Control of the mean nearest-neighbour distance of HgCdSe2 (P-4m2) through the pressure

Calculations with VASP at the LDA level were used to find the pressure for which the mean nearest-neighbour distance of HgCdSe2 (P-4m2) lies within 0.003 Å of 2.588 Å. Only a fixed set of settings could be run, namely 0, 1, 2, 3 and 4 GPa.

The starting point was 0 GPa, where the value came out as 2.616 Å.

It is known that pressure usually brings the atoms closer together. Because the current value was too high, this pointed to 1 GPa as the next setting, and the run there gave 2.602 Å.

From a straight line through the previous two runs, I estimated about 2.0 GPa. The nearest setting available was 2 GPa, where the value came out as 2.588 Å.

With this value inside the tolerance, I ended the search, having made three runs.